**Finding the share of Cd replaced by Zn that gave CdCuAg (Imma) a set mean nearest-neighbour distance**

Aim of this series: the share of Cd replaced by Zn giving CdCuAg (Imma) a mean nearest-neighbour distance of 2.607 Å within 0.005 Å, found from runs with PBEsol in VASP. Only the settings 0, 25, 50, 75 and 100 % were available for runs.

First run at 0 %: 2.667 Å.
The first run had used a setting at one end of the range, and its result was too high. Only settings on one side were left, so 25 % came next. It gave 2.630 Å.
A linear estimate placed the target at about 41 %. The run was made at 50 % instead, as the nearest possible setting, and gave 2.604 Å.
This result was close enough to the target of 2.607 Å, within the tolerance, and the search was finished.